## TiWO5 (Amm2): biaxial strain in the (001) plane needed for a given density

Target: a density of 5.32 g/cm³ (within 0.01 g/cm³) for TiWO5 (Amm2). The biaxial strain in the (001) plane is varied and each setting is calculated with PET-OMat-S in UPET 0.3.1. The entries for this crystal cover 0, +1.2, +2.4 and +3.6 % and no other settings.

The first run, at 0 %, gives 5.50 g/cm³. So far the value is too high. It is known that stretching a crystal usually lowers its density. Accordingly +1.2 % is tried next and yields 5.41 g/cm³. By linear estimate from the last two runs, the target lies near +2.4 %. The run at +2.4 %, the closest setting available, gives 5.32 g/cm³. The result meets the target of 5.32 g/cm³ within the tolerance. The search is complete.